**Finding the pressure that gives Se (P3_221) a chosen lattice parameter a**

Runs in CP2K 2026.2 with LDA are used to find the pressure at which the lattice parameter a of Se (P3_221) comes to 3.8763 Å, to within 0.0040 Å. The available settings are 0, 0.5, 1 and 1.5 GPa, and no others.

First run at 0 GPa: the result is 3.9512 Å. So far the result is too high. It is known that pressure usually shortens the lattice parameters. The search therefore moves to 1 GPa, which gives 3.8996 Å. A straight line through the two latest points meets the target at roughly 1.45 GPa. Next is 1.5 GPa, the nearest available, giving 3.8777 Å. The result is within the tolerance. The search is complete after three runs.